# Which share of Cl replaced by Br gives Au4N3Cl3 (C2) the mean nearest-neighbour distance we want?

The task is to find the share of Cl replaced by Br at which Au4N3Cl3 (C2) has a mean nearest-neighbour distance of 2.1706 Å, within 0.0020 Å, using PBE calculations in Quantum ESPRESSO. Runs are possible at 0, 33.3, 66.7 and 100 %, and at no other settings.

Starting at 33.3 %, the calculation gives 2.1630 Å. This lies below the target. A second run at 66.7 % is needed to find the direction, and it gives 2.1707 Å. This lands close enough to the target of 2.1706 Å, and the search stops there. For exactly 2.1706 Å, interpolation between the runs gives a setting of about 66.3 %.